At which biaxial strain in the (001) plane does the density of NbAs (I4_1md) reach 8.22 g/cm³, within 0.02 g/cm³? PBEsol calculations in VASP answer this. Calculations are available only at the following settings: -2.4, -1.2, 0, +1.2 and +2.4 %.

The run at +2.4 % comes first and gives 7.92 g/cm³.

The result is too low, and because stretching a crystal usually lowers its density, the next setting is 0 %. It yields 8.13 g/cm³.

A straight line through the last two runs reaches the target at about −1.0 %. The nearest available setting, −1.2 %, gives 8.21 g/cm³.

The result meets the target of 8.22 g/cm³ within the tolerance, so no further run is needed. The search took three runs.